This section determines the biaxial strain in its plane required for WMoSe4 (single layer) to reach a band gap of 1.31 eV within 0.01 eV. All runs were performed in FLEUR MaX-R8.1 at the PBE level. The geometries were taken from an earlier relaxation with PBEsol. Runs can be carried out at 0, +1, +2 and +3 % and at no other settings.

An initial calculation at 0 % resulted in 1.56 eV.
The first run was made at the extreme end of the available settings, and its result was too high. Only settings on one side therefore remain, and +2 % was taken next. It gave 1.41 eV.
A straight line through the last two runs reaches the target at about +3.3 %. The nearest available setting, +3 %, gave 1.31 eV.
The required value of 1.31 eV is reproduced within the tolerance. No further settings were tried.